Using r2SCAN in the unnamed code, we look for the strain along [111] under uniaxial stress that gives MgSe (rock salt) a volume per atom of 20.316 Å³, within 0.030 Å³. We are restricted to the settings -4.5, -3, -1.5 and 0 %, since these are the only ones for which calculations can be run.

We begin at 0 % and obtain 20.482 Å³. The value so far is too high. Since stretching a crystal usually gives it more volume, the next setting lies on the side that corrects this, and it is -1.5 %. It gives 20.305 Å³. This lies within the tolerance of the target, so the search ends after two runs. For completeness, interpolation between the runs gives about -1.41 % for exactly 20.316 Å³.